Problem: find the strain along [100] under uniaxial stress for which the transverse strain of Si2N2O (Cmc2_1) equals 0.21 % within a tolerance of 0.04 %. Calculations use PET-OMat-S in UPET. Consider only -2, -1, +1 and +2 %, since runs at any other setting are not possible here.

At -2 %, the calculation yields 0.40 %. The value so far is too high. Since a crystal that is stretched in one direction usually shrinks across it, the next setting is +1 %. It gives -0.21 %.

A straight line through the last two runs reaches the target at about -1.1 %. The nearest available setting is -1 %, which gives 0.23 %. The result is within the tolerance of the target value, so no further run is needed. The search took three runs.

The complete sequence of runs is summarized below.

```json
[
  {"strain (%)": -2, "transverse strain (%)": 0.40},
  {"strain (%)": 1, "transverse strain (%)": -0.21},
  {"strain (%)": -1, "transverse strain (%)": 0.23}
]
```